For SbSeS (C2/m), a lattice parameter a of 15.794 Å is wanted, within 0.004 Å. The pressure that gives it is found from PBE+D3(BJ) calculations in VASP. The runs are limited to 0, 0.5, 1 and 1.5 GPa.

The search is started at 0 GPa. The result is 15.822 Å. The present value is too high. The side to search is set by a known relation: pressure usually shortens the lattice parameters. Accordingly 1 GPa is used. It yields 15.764 Å. A straight line through the last two results points to about 0.48 GPa. The closest available setting, 0.5 GPa, gives 15.793 Å. This lies within the tolerance of the target. The search is finished after three runs.